### NaScO2 (R-3m): finding the pressure that gives a wanted lattice parameter a

The aim here is to find the pressure at which NaScO2 (R-3m) has a lattice parameter a of 3.1854 Å, to within 0.0030 Å. The runs were done with PET-OMat-S in UPET. Bear in mind that we can only look at 0, 2, 4 and 8 GPa, since those are the settings for which runs can be done here.

The search begins at 2 GPa, which gives 3.1697 Å. The value so far is too low. Since pressure usually shortens the lattice parameters, the next setting to try is 0 GPa, which gives 3.1853 Å. That is close enough to the target of 3.1854 Å, and the search ends.